The biaxial strain in the (010) plane at which NbInO4 (Cmmm) reaches a target minimum direct gap

We look for the biaxial strain in the (010) plane that brings the minimum direct gap of NbInO4 (Cmmm) to 1.85 eV within 0.01 eV, using PBE in GPAW. Before these calculations, PBEsol relaxes the crystal structures. Runs are possible at 0, +1.2, +2.4 and +3.6 %, and at no other setting.

A first run at +2.4 % returns 1.94 eV. Since the value is too high and the direction unknown, we add a run at +3.6 %. It returns 1.86 eV. This meets the target: at +3.6 %, the value is 1.86 eV, close enough to 1.85 eV after two runs.